# Screening arsenic-doped crystals for a specified substitution energy

Calculations with r2SCAN in the unnamed code were used to find, among 13 arsenic-doped crystals, one whose substitution energy is 1.520 eV, within 0.200 eV. One candidate was calculated at a time.

From earlier calculations, the following values of change in volume per atom are available for the candidates:

```
candidate,crystal structure,defect,change in volume (%)
TaP,I4_1md,"As-doped, cell of 36 atoms",0.6
Ga4SnSb2Se,I-42m,"As-doped, cell of 40 atoms",-1.2
Zr5Si3,P6_3/mcm,"As-doped, cell of 32 atoms",0.1
Co2Ni2Si7Ge,Fmm2,"As-doped, cell of 24 atoms",1.7
MnCN2,R-3m,"As-doped, cell of 32 atoms",5.3
MgO,rock salt,"As-doped, cell of 54 atoms",2.3
Nb3Sb,Pm-3n,"As-doped, cell of 32 atoms",-1.0
Hf2Ge,I4/mcm,"As-doped, cell of 24 atoms",-0.2
PaSO,half-Heusler,"As-doped, cell of 24 atoms",2.1
GaIn2Sb3,Imm2,"As-doped, cell of 30 atoms",-1.2
Si5C,C2/m,"As-doped, cell of 36 atoms",4.0
Ir,fcc,"As-doped, cell of 36 atoms",0.3
Nb2WSi3C6,P3m1,"As-doped, cell of 48 atoms",2.8
```

Among arsenic-doped crystals, earlier results indicate that the substitution energy is mostly higher where the change in volume per atom is larger. This served as a guide in the search.

First, As-doped Ga4SnSb2Se was calculated, with a result of -0.387 eV. Too low, so the search moved to a larger change in volume per atom, choosing As-doped Ir at 0.3 %. It gave 1.455 eV. The target of 1.520 eV is met within the tolerance, so this crystal is the one that was sought.